Among 8 films with (11-20) faces that contain tellurium, we are looking for one whose surface energy is 0.50 J/m², to within 0.02 J/m². Each candidate is calculated in turn with PBE in SIESTA 5.4.2. The table below gives the mean nearest-neighbour distance for each candidate, taken from earlier calculations.

| candidate | crystal structure | film | mean nearest-neighbour distance (Å) |
|---|---|---|---|
| Sc2Te2Se(11-20) | P-6m2 | 4.4 Å | 2.7098 |
| NiPdTeSe(11-20) | P3m1 | 5.9 Å | 2.5009 |
| Hg2TeSe(11-20) | P3m1 | 4.6 Å | 2.6783 |
| PtTeSe(11-20) | P3m1 | 5.9 Å | 2.5726 |
| NaBiTe2(11-20) | R-3m | 6.8 Å | 3.1479 |
| PtTeS(11-20) | P3m1 | 9.6 Å | 2.4686 |
| IrTe2(11-20) | CdI2 type | 9.8 Å | 2.6200 |
| Na6SiTe(11-20) | P-6m2 | 8.0 Å | 3.0308 |

When choosing among films with (11-20) faces that contain tellurium, it helps that a larger mean nearest-neighbour distance has mostly gone with a lower surface energy in earlier results for such crystals. We let this guide the search.

The first candidate is NiPdTeSe(11-20), and its surface energy comes out at 0.53 J/m². The value lies above the target, so we turn to PtTeSe(11-20), whose mean nearest-neighbour distance of 2.5726 Å is larger. It comes out at 0.72 J/m². With PtTeSe(11-20) we ended up further from the target, contrary to the rule of thumb. Clearly mean nearest-neighbour distance does not decide everything, and we continue. We are too high, which points to a crystal with a larger mean nearest-neighbour distance. With 2.7098 Å, Sc2Te2Se(11-20) fits, and it gives 0.49 J/m². This is the crystal that meets the target, found after three runs.